Searching films with (010) faces for a chosen ionisation energy

Here the question is which of 11 films with (010) faces reaches an ionisation energy of 6.307 eV, within 0.070 eV. We answer it by calculating one candidate after another with LDA in GPAW. Before these calculations, the crystal structures had been relaxed with PBE.

The table below collects the band gap of every candidate, taken from earlier calculations.

| candidate | crystal structure | film | band gap (eV) |
|---|---|---|---|
| ZrHfO4(010) | Pmmn | 7.2 Å | 3.5 |
| Ge2N2O(010) | Cmc2_1 | 11.7 Å | 1.7 |
| Ta2O5(010) | – | 13 Å, O at the surface | 0.9 |
| SiGe(010) | Amm2 | 9.9 Å, H-capped | 0.9 |
| Zn2CdSe2S(010) | Cm | 6.1 Å | 1.7 |
| Zn2Hg3Te4Se(010) | Cm | 4.5 Å | 1.6 |
| BiSeCl(010) | Pnma | 6.2 Å | 1.4 |
| GeSnSb2Te5(010) | Cm | 6.2 Å | 0.8 |
| ZnCdHgTe3(010) | Imm2 | 6.9 Å | 1.1 |
| Si2GeN4(010) | P2_1/m | 7.5 Å | 0.9 |
| Ga4As3P(010) | Cm | 4.0 Å | 1.6 |

Earlier results for films with (010) faces show that those with a larger band gap mostly have a higher ionisation energy, and this guides the choice of the next candidate.

First in line is Zn2CdSe2S(010), with a calculated ionisation energy of 6.014 eV. Too low, so we pick a crystal with a larger band gap. The choice is ZrHfO4(010), at 3.5 eV, which gives 6.313 eV. This crystal is the one the search looks for, so the search ends.